**Finding the biaxial strain in the (001) plane that gives GaAs (zinc blende) a wanted maximum zone-centre phonon frequency without LO shift**

The task: find the biaxial strain in the (001) plane at which GaAs (zinc blende) has a maximum zone-centre phonon frequency without LO shift of 253.9 cm⁻¹, to within 0.8 cm⁻¹. Each run is a PBE calculation in VASP 6.6.1. Only the settings -2, -1, 0, +1 and +2 % are available for runs.

At 0 %, the first result is 252.3 cm⁻¹. Too low. To learn which way to move, we run a second time at +2 % and get 244.7 cm⁻¹. Wrong direction. Going to the other side, at -2 %, gives 260.2 cm⁻¹. The target lies between the results at -2 % and 0 %, so we try -1 %, which lies between them. It gives 256.4 cm⁻¹. No setting hits the target. The neighbours -1 % and 0 % give results on either side of 253.9 cm⁻¹, but neither is within the tolerance. The closer one is 0 %, with 252.3 cm⁻¹. A straight line between the two reaches 253.9 cm⁻¹ at about -0.4 %.

Here are all the runs from this text, in the order they were carried out.

| strain (%) | max. phonon at Γ, no LO shift (cm⁻¹) |
|---|---|
| 0 | 252.3 |
| 2 | 244.7 |
| -2 | 260.2 |
| -1 | 256.4 |